The task is to find the strain along [1-100] under uniaxial stress at which the volume per atom of Ru11Mo (R32) reaches 14.41 Å³, within 0.01 Å³. Calculations with GFN1-xTB in tblite answer this. Calculations are available only at -1, -0.5, 0, +0.5 and +1 %.

At 0 %, the first run gives 14.50 Å³. A result that is too high calls for a change of setting. The change is chosen because stretching a crystal usually gives it more volume. -1 % is taken next. It yields 14.41 Å³. This value is close enough to the target. The search is complete.